CdSn3S4 (Pm-3m): finding the right biaxial strain in the (001) plane for a target volume per atom

What biaxial strain in the (001) plane puts the volume per atom of CdSn3S4 (Pm-3m) at 22.8 Å³? Within 0.1 Å³ is good enough. We try settings one by one with r2SCAN in VASP. The choices are -2.4, -1.6, -0.8 and 0 %. Those are the only settings we can run.

First run: 0 %. Result: 23.4 Å³. Our value is too high. Because stretching a crystal usually gives it more volume, the next step is -1.6 %. It gives 22.8 Å³. This one is within the tolerance. So we are finished. It took two runs.